## Density of Co2Ni6Si3Ge (P3m1) as a function of pressure

The target is a density of 8.025 g/cm³ ± 0.030 g/cm³ for Co2Ni6Si3Ge (P3m1). The required pressure is found from PET-OMat-S runs in UPET. Calculations are available only at 0, 5, 10 and 15 GPa.

The run at 0 GPa returns 7.823 g/cm³. Because pressure raises the density, a value that is too low points to 10 GPa. It gives 8.182 g/cm³. A linear estimate from the last two runs points to about 5.6 GPa. We run the nearest setting, 5 GPa, and obtain 8.010 g/cm³. This satisfies the tolerance, and the search is complete after three runs.